Which of these 16 crystals of space group Cmmm that contain nickel reaches a mean nearest-neighbour distance of 2.520 Å, to within 0.030 Å? To find out, we run PET-OMat-S calculations in UPET, one crystal after another. The table below lists the mean atomic mass of each candidate, which is already known.

```
candidate,mean atomic mass (u)
Al4Ni3Ag,49
Cr5Ni,53
Al6NiCu2Ru3,54
MnNi2Pd2Pt3,121
NiPtRu2,114
LiZr2InNi,73
FeNi7,58
MnNi5,58
FeNiF4,32
In3Ni2Cu,88
Fe2CoNi,57
In3CoNi2,87
NiCuF4,33
NiRu3Si8,49
In3Ni2Ag,95
In3Ni2Au,110
```

In earlier results for crystals of space group Cmmm that contain nickel, the mean nearest-neighbour distance was mostly larger where the mean atomic mass was higher. We use that to pick the next candidate.

For FeNiF4, the first candidate, we get 2.038 Å. We need to go up, so we try In3Ni2Cu, whose mean atomic mass of 88 u is higher. The calculation gives 2.641 Å. Going by a straight line through the last two points, the target should sit at a mean atomic mass of about 77 u. The best match still available is LiZr2InNi, with 73 u. Its result is 2.643 Å. The rule of thumb did not hold for LiZr2InNi, whose result moved away from the target. So mean atomic mass alone does not decide it. We need to come down, so we try Fe2CoNi, whose mean atomic mass of 57 u is lower. The calculation gives 2.506 Å. That matches 2.520 Å within the tolerance, so this crystal is the one, found after four runs.